The aim of this part of the work was to locate the strain along [0001] under uniaxial stress for which the uniaxial stress of Zr2HfTi2N5 (R-3m) equals 5.51 GPa within a tolerance of 0.50 GPa. The calculations were carried out with PET-OMAD-S in UPET. Since runs are possible only at -2, -1, +1 and +2 %, the answer is restricted to these values.

The search started from +1 %, which gives a value of 2.62 GPa.

It is known that more stretching needs more tensile stress. As the current result was too low, this pointed to +2 % as the next setting, and the run there gave 5.37 GPa. This value lies within the tolerance, so the search was complete after two runs.